### Matching a required change in volume per atom within a set of point defects in crystals that contain silver

Calculations with LDA in the unnamed code are used to find, among 9 point defects in crystals that contain silver, one whose change in volume per atom equals -0.39 % within 0.05 %. One candidate is calculated at a time.

Each candidate's distance to the site's neighbours has already been calculated. The values are given in the table below.

| candidate | crystal structure | defect | mean distance to neighbours (Å) |
|---|---|---|---|
| Cu3Ag3Sn2 | Pmm2 | Pd-doped, −0.75% biaxial strain in the (100) plane, cell of 32 atoms | 2.765 |
| CsAg4Se3 | P4/mmm | N-doped, cell of 32 atoms | 2.112 |
| AlAgTe2 | I-42d | 25% Sn | 2.882 |
| Al5Ag | P2/m | Ti-doped, cell of 36 atoms | 2.791 |
| LiAg7 | Fm-3m | Cu-doped, cell of 32 atoms | 2.765 |
| Cd2AgAu | Heusler | 12.5% Zn | 2.811 |
| Ni4AgAuSn4 | Pm | 25% As | 2.395 |
| Ti2Ag | I4/mmm | Au-doped, cell of 27 atoms | 2.853 |
| Cu2AgSn | P2_1/m | 25% Fe | 2.695 |

The choice of candidate is guided by earlier results for point defects in crystals that contain silver: where the distance to the site's neighbours is larger, the change in volume per atom is mostly larger as well.

1. The first candidate is Cu2AgSn with 25% Fe, with a change in volume per atom of -0.86 %.
2. Too low, so the search moves to a larger distance to the site's neighbours. Pd-doped Cu3Ag3Sn2, with 2.765 Å, gives -0.38 %.

With this result the target of -0.39 % is met within the tolerance, and this crystal is therefore the answer.